**Band gap of Ba2TaBiO6 (C2/m) as a function of strain along [010] under uniaxial stress**

We look for the strain along [010] under uniaxial stress at which Ba2TaBiO6 (C2/m) has a band gap of 3.92 eV, within 0.02 eV. The runs use PBE0 in VASP. The crystal structures had been relaxed with HSE06 beforehand. Admissible settings: -4.5, -3, -1.5 and 0 %. No intermediate values can be computed.

At 0 %, the first run yields 4.25 eV. The first run used a setting at one end of the range, and its value was too high. Only settings on one side remain, so the next run uses -1.5 %. It gives 4.15 eV. A line through the last two points meets the target at about -5.0 %. The run at -4.5 %, the nearest setting, yields 3.91 eV. This meets the target 3.92 eV within the tolerance. The search ends, having taken three runs.